We look for the biaxial strain in the (100) plane at which SiGeO4 (Cmmm) has a minimum direct gap of 5.9 eV. A deviation of up to 0.1 eV is accepted. The calculations use G0W0@PBE in VASP 6.6.1. The structures used here were not relaxed with the same method. Their relaxation had been done with PBEsol. Calculations are available only at -2, -1, 0, +1 and +2 %.

At 0 %, the first run gives 5.5 eV. The result is below the target. A single run gives no direction. So a second run follows at +1 %, and it gives 5.2 eV. A straight line through the two latest runs suggests about -1.3 %. The run is made at -1 %, the closest available setting. It gives 5.9 eV. The result falls inside the tolerance. The search is complete.